**HfMoN2 (P-3m1): mean nearest-neighbour distance against biaxial strain in the (0001) plane**

The goal is a mean nearest-neighbour distance of 2.190 Å for HfMoN2 (P-3m1), within 0.002 Å. The setting varied is the biaxial strain in the (0001) plane. Calculations use LDA in VASP. Calculations are restricted to the settings -1, 0, +1 and +2 %.

A first calculation is made at -1 %. It returns 2.184 Å. The value so far is too low. Since stretching a crystal usually moves its atoms apart, the next setting is taken from the side this points to. That setting is 0 %. It gives 2.193 Å. The target of 2.190 Å lies between the results for -1 % and 0 %. These two settings are neighbours in the available range. Neither result is within the tolerance. The closest is 0 %, with 2.193 Å. A straight line between the two results reaches the target at about -0.3 %.